I searched 13 crystals that contain selenium for a minimum direct gap of 2.51 eV, allowing 0.05 eV. The calculations were made with LDA in CP2K, one candidate after another. The structures were not relaxed in these calculations but had been relaxed with PBEsol before. Below is the mean atomic mass of every candidate, which did not need to be calculated:

| candidate | structure | mean atomic mass (u) |
|---|---|---|
| ZnCd3Se4 | P3m1 | 90 |
| Zn5Se2S3 | C2 | 58 |
| Zn5SeS4 | R3m | 53 |
| LaAlSe3 | P6_3/mmc | 81 |
| Na5YSe2S2 | P2_1 | 43 |
| LaCuSeO | P4/nmm | 74 |
| Cd6Te3Se2S | Pm | 104 |
| Zn2Cd2SeS3 | P3m1 | 66 |
| MgCd2Se3 | I-4m2 | 81 |
| Ge5Te2Se2S | Cm | 81 |
| Zn3Pb2SeS4 | R3m | 82 |
| Zn3Cd2Te4Se | R3m | 101 |
| Mg2Zn3SeS4 | R3m | 45 |

In earlier results for crystals that contain selenium, the mean atomic masses and minimum direct gaps mostly move in opposite directions, a higher mean atomic mass going with a smaller minimum direct gap. I used this when choosing among the candidates.

For LaAlSe3, the first candidate, the result was 0.56 eV.

The result being too low, the next candidate was Na5YSe2S2, which has a lower mean atomic mass (43 u). It gave 2.49 eV.

That result identifies the crystal I was looking for, and no further candidates were examined.